The question is which share of Ag replaced by Na gives AgBr (rock salt) a bulk modulus of 23.09 GPa, within 1.00 GPa. It is answered by calculations with PBEsol, carried out in VASP 6.6.1. Calculations are available only at the following settings: 0, 50, 75 and 100 %.

The search begins at 75 %, which gives 29.10 GPa.

This is too high, and one run does not show which way to move, so a second run is made at 100 %. It gives 22.53 GPa.

This value is acceptable, being within the tolerance, and the search concludes with two runs in all.

Between the runs, interpolation puts exactly 23.09 GPa at about 97.9 %.